# Finding the biaxial strain in the (001) plane that gives ZrNi (Cmcm) a chosen Fermi velocity

The aim is to find the biaxial strain in the (001) plane at which ZrNi (Cmcm) has a Fermi velocity of 3.05 ×10⁵ m/s, within 0.01 ×10⁵ m/s. The runs were made with PBEsol in CP2K 2026.2. Before these calculations, the structures were relaxed with r2SCAN. The choice is limited to -2.4, -1.6, -0.8 and 0 %, since these are the only settings at which runs can be made.

The first run, at 0 %, gives 3.20 ×10⁵ m/s. The search began at the edge of the available settings, where the result came out too high. This leaves one direction open, and the run with −0.8 % gives 3.15 ×10⁵ m/s. Following a straight line through the last two runs, the target lies near −2.40 %. The next run uses −2.4 %, the nearest setting, and gives 2.95 ×10⁵ m/s. A linear estimate from the last two results places the target near −1.60 %, so the next run is at −1.6 %, the closest setting. It gives 3.05 ×10⁵ m/s. This is within the tolerance of the target, so the search ends after four runs.